Target Debye temperature: a search among crystals with the Heusler structure

Search over 9 crystals with the Heusler structure. Target Debye temperature: 147 K within 8 K. Each candidate is a separate PET-OMAD-S calculation in UPET.

Known volumes per atom from earlier calculations, listed by candidate:

\begin{tabular}{lr}
\hline
candidate & volume per atom (Å³) \\
\hline
RuWMo2 & 15.0 \\
ScNi2Sn & 14.7 \\
LiTiAg2 & 15.8 \\
Ga2RhRu & 13.3 \\
Cs2BrCl & 35.9 \\
ScGaPd2 & 15.6 \\
ScInPd2 & 17.0 \\
ScAlPd2 & 15.7 \\
HfGaPd2 & 15.9 \\
\hline
\end{tabular}

Among crystals with the Heusler structure, a larger volume per atom mostly goes with a lower Debye temperature. This is known from earlier results. The search uses it to pick candidates. Candidate 1 is LiTiAg2. The calculated Debye temperature is 264 K. The result is above the target. ScInPd2 has a larger volume per atom (17.0 Å³) and is tried next. It gives 266 K. Unexpected: ScInPd2 ends up further from the target. The volume per atom is not the whole story. The search continues. Since the value exceeded the target, the next candidate had a larger volume per atom. This was Cs2BrCl (35.9 Å³), which gave 142 K. This is the crystal that was looked for. The search ends here.